Here we ask which of 12 films that contain nickel comes within 0.1 μB of a net spin moment per atom of 0.6 μB. Calculations with WC in SIESTA are run for one candidate after another. All calculations start from crystal structures relaxed with PBEsol. The table below gives the density of states near the Fermi level for each candidate, taken from earlier calculations.

```
candidate       crystal structure                    film  DOS within 0.2 eV of the Fermi level (states/eV per atom)
MnFeNi(100)                  I4mm                   3.6 Å                                                       1.17
NiPt(110)                  P4/mmm                   3.8 Å                                                       1.55
FeNi2(110)                 I4/mmm                   3.5 Å                                                       1.10
CoNi2Cu(110)                 Pmm2                   4.0 Å                                                       1.22
CoNiPd2(110)                 Pmm2                   6.4 Å                                                       1.31
MnNi3(111)                      –  8 Å, Ni at the surface                                                       1.13
Ni3Pd(110)                   Pmmm                   8.3 Å                                                       1.72
Fe5CoNi4(110)                P2/m                   8.5 Å                                                       0.94
Fe3NiP2(100)               Pmn2_1                   7.0 Å                                                       0.82
CoNi(110)                  P4/mmm                   6.9 Å                                                       1.29
Mn2Co3Ni3(111)                  –  8 Å, Co at the surface                                                       1.22
CoNi4(001)                   C2/m                  15.7 Å                                                       1.43
```

We can use what earlier results tell us about films that contain nickel. In these, the ones with a higher density of states near the Fermi level mostly have a smaller net spin moment per atom, and this steers the search.

The first candidate is CoNi2Cu(110), and its net spin moment per atom comes out at 0.8 μB. Too high. The next candidate should have a higher density of states near the Fermi level, so we pick CoNiPd2(110), with 1.31 states/eV per atom, and get 0.9 μB. The result for CoNiPd2(110) moved away from the target, against the rule of thumb, so density of states near the Fermi level is not all that matters. The search goes on. We are too high, which points to a crystal with a higher density of states near the Fermi level. With 1.43 states/eV per atom, CoNi4(001) fits, and it gives 0.9 μB. That is too high, so next we take a crystal with a higher density of states near the Fermi level: NiPt(110), whose density of states near the Fermi level is 1.55 states/eV per atom. It gives 0.6 μB. So this crystal is the one we were searching for, and we can stop here.